For NaCl (rock salt), we seek the pressure at which the band gap equals 5.01 eV within 0.02 eV, using PBE calculations in the unnamed code. For reference, the available settings are -2, -1, 0, 0.3, 0.7, 1.5, 3, 5, 7.5 and 10 GPa, and no others.

The search starts at 0.3 GPa, with a result of 5.04 eV. This is too high. One run does not show which way to go, so a second run is made at -1 GPa. It gives 4.83 eV. A linear estimate from the last two runs puts the target near 0.11 GPa. The closest setting that can be used is 0 GPa, and it gives 5.00 eV. That is close enough to the target of 5.01 eV, and the search stops here.